# ZrTiPb2O6 (Amm2): finding the biaxial strain in the (001) plane that gives a chosen volume per atom

We seek the biaxial strain in the (001) plane at which the volume per atom of ZrTiPb2O6 (Amm2) comes to 15.146 Å³, within 0.040 Å³. Each run is a calculation with MACE-MPA-0 in MACE 0.3.16. Runs are possible at 0, +1.5, +3 and +4.5 % and at no other setting.

The search starts at 0 %, where the value is 14.391 Å³. The current value is too low. Since stretching a crystal usually gives it more volume, the setting should move accordingly. The next run uses +1.5 %. Its value is 14.630 Å³.

By a linear estimate, the target lies at about +4.7 %. The closest setting we can use is +4.5 %, which gives 15.139 Å³. This value is close enough to the target of 15.146 Å³. No further run is needed.